**A volume per atom to order: choosing from crystals of space group Amm2**

Which of 9 crystals of space group Amm2 has a volume per atom of 11.9 Å³, within 0.1 Å³? I calculated the volume per atom with PBE+U in VASP 6.6.1, one candidate at a time. Each candidate's mean atomic mass was available before the search:

```json
[
  {"candidate": "SrCr2SnO6", "mean atomic mass (u)": 40.6},
  {"candidate": "GdHo2Fe2Ge7", "mean atomic mass (u)": 92.3},
  {"candidate": "Ca3LaCr2O8", "mean atomic mass (u)": 35.1},
  {"candidate": "V4Mn2O9F3", "mean atomic mass (u)": 28.6},
  {"candidate": "Sr3NdMn2O8", "mean atomic mass (u)": 46.1},
  {"candidate": "SrV2PbO6", "mean atomic mass (u)": 49.3},
  {"candidate": "LiV6O15F", "mean atomic mass (u)": 24.9},
  {"candidate": "Rb4FeCu3F12", "mean atomic mass (u)": 40.8},
  {"candidate": "Co6OF11", "mean atomic mass (u)": 32.1}
]
```

For crystals of space group Amm2, earlier results show a clear tendency: a higher mean atomic mass mostly comes with a larger volume per atom. I let this guide the choice.

I began with Sr3NdMn2O8 and got 13.5 Å³. The result is above the target, so I picked Co6OF11, whose mean atomic mass is lower at 32.1 u. It gives 11.8 Å³. That meets the target of 11.9 Å³, so this crystal is the one.